Using PBEsol in VASP, I searched for the pressure at which SiC (P6_3mc) has a maximum zone-centre phonon frequency without LO shift of 915 cm⁻¹, within 1 cm⁻¹. Keep in mind that calculations could only be done for 0, 2, 4 and 6 GPa.

First try: 0 GPa, which gives 906 cm⁻¹. With the first run at the end of the range already too low, the search could only move one way. Running 2 GPa gave 914 cm⁻¹. That is within tolerance of the target, so the search stops here.